Candidates among point defects in crystals that contain nitrogen for a wanted defect formation energy

The question was which of these 8 point defects in crystals that contain nitrogen has a defect formation energy of 1.820 eV, give or take 0.200 eV. I ran the candidates one by one with PET-OMAD-S in UPET 0.3.1. Earlier calculations give the outward shift of the neighbours for each candidate:

```
candidate   crystal structure                                             defect  mean outward shift of neighbours (Å)
W4MoN5                  P-6m2                       Mo vacancy, cell of 39 atoms                                 0.005
HfNbCN                    R3m                       Hf vacancy, cell of 27 atoms                                 0.063
ZrHf3Ti2N6               C2/m  Ti-on-Hf antisite (site 1 of 2), cell of 24 atoms                                -0.029
Nb3CN2                  P-6m2                        C vacancy, cell of 23 atoms                                 0.030
Ti2CN                    R-3m                  N-on-C antisite, cell of 28 atoms                                 0.011
ZrTi5N6                 P-3m1         Ti vacancy (site 1 of 3), cell of 47 atoms                                 0.073
Ti4CN                    Cmmm                        C vacancy, cell of 23 atoms                                 0.016
Y2Sc3AlN6                  Cm         N vacancy (next to 1 Al), cell of 35 atoms                                 0.016
```

For point defects in crystals that contain nitrogen, earlier results show a clear trend. A larger outward shift of the neighbours usually means a higher defect formation energy. So I picked candidates with that in mind.

1. I started with the Hf vacancy in HfNbCN, which gave 4.638 eV.
2. Too high. Next was the C vacancy in Nb3CN2, with a smaller outward shift of the neighbours of 0.030 Å. The result was 1.772 eV.

That matches 1.820 eV within the tolerance. This is the one. It took two runs.